The density of Si4SnC (P3m1) should reach 3.58 g/cm³, within 0.01 g/cm³. The biaxial strain in the (0001) plane needed for this is found by r2SCAN calculations in VASP 6.6.1. The available settings are limited to -1.6, -0.8, 0, +0.8 and +1.6 %.

The first run, at +1.6 %, gives 3.49 g/cm³.
The current value is too low, and stretching a crystal usually lowers its density. The search therefore moves to +0.8 %, which yields 3.54 g/cm³.
A straight line through the two latest results meets the target near +0.16 %, so 0 % is run next. It gives 3.58 g/cm³.
The result meets the target of 3.58 g/cm³ within tolerance, so the search stops here, after three runs.

All runs described above, in the order performed:

| strain (%) | density (g/cm³) |
|---|---|
| 1.6 | 3.49 |
| 0.8 | 3.54 |
| 0 | 3.58 |